The aim is to find, among 11 crystals that contain magnesium, a crystal whose band gap is 3.1 eV to within 0.1 eV. Candidates are calculated one after another using PBEsol in Elk 10.4.9. The structures used here are those obtained from an earlier relaxation with r2SCAN. Each candidate is listed below together with its known mean atomic mass.

<table>
<tr><th>candidate</th><th>structure</th><th>mean atomic mass (u)</th></tr>
<tr><td>Mg3SiTe</td><td>Pm-3m</td><td>46</td></tr>
<tr><td>Mg2SnPBr3</td><td>P4/mmm</td><td>63</td></tr>
<tr><td>MgTaPt2</td><td>P4/mmm</td><td>149</td></tr>
<tr><td>MgS</td><td>rock salt</td><td>28</td></tr>
<tr><td>MgNbPt2</td><td>P4/mmm</td><td>127</td></tr>
<tr><td>CaMgSnPBr3</td><td>Pmmm</td><td>65</td></tr>
<tr><td>MgTe</td><td>zinc blende</td><td>76</td></tr>
<tr><td>CaMg2AsP</td><td>P3m1</td><td>39</td></tr>
<tr><td>MgPd</td><td>CsCl type</td><td>65</td></tr>
<tr><td>MgTe</td><td>NiAs type</td><td>76</td></tr>
<tr><td>Mg2ZnO3</td><td>P-3m1</td><td>27</td></tr>
</table>

For crystals that contain magnesium, previous results indicate that the band gap is mostly smaller where the mean atomic mass is higher. The choice of candidates is guided accordingly.

MgPd is calculated first. Its band gap is 0.0 eV. Since the value falls short of the target, the next candidate has a lower mean atomic mass. This is Mg2ZnO3 (27 u), which yields 3.1 eV. With this result inside the tolerance, the crystal is identified and the search stops.